# Searching films that contain lanthanum for a given density of states near the Fermi level

Out of 12 films that contain lanthanum, which one has a density of states near the Fermi level of 0.927 states/eV per atom, within 0.040 states/eV per atom? We calculate density of states near the Fermi level one candidate at a time with PBEsol in the unnamed code. From earlier calculations we already know the mean nearest-neighbour distance for every candidate. The table lists them.

```json
[
  {"candidate": "LaMg2Zn2(100)", "crystal structure": "I4/mmm", "film": "6.5 Å", "mean nearest-neighbour distance (Å)": 2.72},
  {"candidate": "LaRu2As2(100)", "crystal structure": "I4/mmm", "film": "8.4 Å", "mean nearest-neighbour distance (Å)": 2.52},
  {"candidate": "LaCo2Ge2(100)", "crystal structure": "I4/mmm", "film": "6.0 Å", "mean nearest-neighbour distance (Å)": 2.42},
  {"candidate": "La4InTe3(100)", "crystal structure": "I4/mmm", "film": "6.4 Å", "mean nearest-neighbour distance (Å)": 3.18},
  {"candidate": "LaNi2Ge2(100)", "crystal structure": "I4/mmm", "film": "8.3 Å", "mean nearest-neighbour distance (Å)": 2.45},
  {"candidate": "Ba3LaAs2(100)", "crystal structure": "Immm", "film": "4.7 Å", "mean nearest-neighbour distance (Å)": 3.09},
  {"candidate": "La2Co2Se2O3(100)", "crystal structure": "I4/mmm", "film": "6.0 Å", "mean nearest-neighbour distance (Å)": 2.19},
  {"candidate": "AcLaAg2(111)", "crystal structure": "–", "film": "9 Å, Ag at the surface", "mean nearest-neighbour distance (Å)": 3.19},
  {"candidate": "La2Lu3Sc(11-20)", "crystal structure": "–", "film": "11 Å, Sc at the surface", "mean nearest-neighbour distance (Å)": 3.34},
  {"candidate": "LaSe(110)", "crystal structure": "rock salt", "film": "12.8 Å", "mean nearest-neighbour distance (Å)": 2.96},
  {"candidate": "Th8La2Al5(101)", "crystal structure": "–", "film": "11 Å, La at the surface", "mean nearest-neighbour distance (Å)": 3.03},
  {"candidate": "La2Al2GaAs(010)", "crystal structure": "Imm2", "film": "4.3 Å", "mean nearest-neighbour distance (Å)": 2.68}
]
```

Here's a helpful pattern: among films that contain lanthanum, the mean nearest-neighbour distance and the density of states near the Fermi level tend to rise together. A larger mean nearest-neighbour distance mostly means a higher density of states near the Fermi level. We start with LaRu2As2(100), and its density of states near the Fermi level comes out at 0.710 states/eV per atom. Too low. Next is LaMg2Zn2(100), whose mean nearest-neighbour distance is larger at 2.72 Å, and it gives 0.907 states/eV per atom. That matches the target of 0.927 states/eV per atom within the tolerance, so this crystal is the one we wanted.